Among 11 crystals that contain aluminium, we searched for one with a band gap of 2.9 eV, within 0.1 eV, calculating the band gap with HSE06+D3(BJ) in VASP 6.6.1 for one candidate at a time. The calculations were carried out on structures relaxed with PBEsol. The following table contains the mean atomic mass of all candidates, which was known in advance.

| candidate | structure | mean atomic mass (u) |
|---|---|---|
| AlBSbAs | R3m | 58.6 |
| Al2Ga3InSb6 | P3m1 | 92.4 |
| Al3GaP4 | P-43m | 34.3 |
| Al3In2As2P3 | R3m | 55.3 |
| AlGaPN | P3m1 | 35.4 |
| AlGaCu2O4 | P-3m1 | 36.0 |
| Al2GaAs3 | Cc | 58.1 |
| AlSb | wurtzite | 74.4 |
| Al2In2SbAs3 | Pmm2 | 78.8 |
| Al2GaAs2P | Imm2 | 50.8 |
| AlIn4As3P2 | C2 | 77.3 |

The selection relied on a trend observed earlier for crystals that contain aluminium: where the mean atomic mass was higher, the band gap was mostly smaller. The calculation for AlIn4As3P2, the first candidate, yielded 1.3 eV. To raise the result, we selected AlGaCu2O4, whose mean atomic mass of 36.0 u was lower, and obtained 2.9 eV. This value fell within the tolerance, so the crystal was accepted and the search was concluded.